### Finding a target maximum zone-centre phonon frequency without LO shift among crystals of space group P3_221

The task is to find, among 8 crystals of space group P3_221, a crystal with a maximum zone-centre phonon frequency without LO shift of 916 cm⁻¹, within 40 cm⁻¹. Candidates are calculated one after another with PET-OMat-S in UPET.

The table below lists the volume per atom of every candidate, taken from earlier calculations.

```
candidate  volume per atom (Å³)
HgSe                       29.3
TiO2                       20.2
GeO2                       14.4
CO2                         7.4
HfO2                       24.9
HgTe                       33.8
Te                         35.2
SiO2                       13.3
```

Among crystals of space group P3_221, a larger volume per atom has mostly been found together with a lower maximum zone-centre phonon frequency without LO shift in earlier results. The search makes use of this.

The first candidate is TiO2, and its maximum zone-centre phonon frequency without LO shift comes out as 965 cm⁻¹.

The value is above the target, which points to a larger volume per atom. Accordingly, HfO2 (volume per atom 24.9 Å³) is calculated and gives 939 cm⁻¹.

The result falls within the tolerance, and the search among the crystals stops here after two runs.